### Ge (diamond): biaxial strain in the (111) plane required for a target maximum zone-centre phonon frequency without LO shift

The aim is the biaxial strain in the (111) plane that brings the maximum zone-centre phonon frequency without LO shift of Ge (diamond) to 273.1 cm⁻¹, within 0.9 cm⁻¹. Calculations with PBE in GPAW answer this. The accessible settings are limited to -1.6, -0.8, 0, +0.8 and +1.6 %.

At −1.6 %, the first run yields 285.6 cm⁻¹. The first run used an extreme setting and gave a value above the target, so only settings on one side remain. The next is 0 %, which gives 279.3 cm⁻¹.

From a straight line through the last two results, the target lies at about +1.57 %. We run at +1.6 %, the nearest setting available, and obtain 267.4 cm⁻¹. A straight line through the last two runs reaches the target at about +0.83 %. The nearest available setting, +0.8 %, gives 272.9 cm⁻¹. This is within tolerance of the target, and the search ends.